I ask which of 11 crystals that contain aluminium has a formation energy of −0.4238 eV/atom, within 0.1000 eV/atom, and calculate the formation energy one candidate at a time with r2SCAN in the unnamed code.

The table gives the volume per atom of every candidate, as obtained in earlier calculations.

```
candidate      structure  volume per atom (Å³)
Y2ScAlO6           P-6m2                 12.66
TiAl2Rh             P3m1                 15.31
Al2W4CN            P-3m1                 12.91
Al3PtRu2            Cmmm                 13.47
YSc3Al4In4N12       P3m1                 11.05
TiAlWC            P6_3mc                 13.30
Be2AlCuS4          I-42m                 16.35
AlInBP3               Cm                 18.67
ScAlSb2O6            R3m                 13.03
Al2PN               Ima2                 14.98
LuAlO3              R-3c                  9.87
```

Earlier results for crystals that contain aluminium show that those with a larger volume per atom mostly have a higher formation energy. I use this trend to guide the choice of the next candidate.

The first candidate is Y2ScAlO6, for which I obtain −3.6856 eV/atom. The value lies below the target, so I select Be2AlCuS4, with a larger volume per atom of 16.35 Å³. I find −1.0900 eV/atom. The result falls short of the target. I therefore choose AlInBP3, whose volume per atom is larger at 18.67 Å³, and obtain −0.3311 eV/atom. The value agrees with −0.4238 eV/atom within the tolerance, so this crystal is the answer to the search.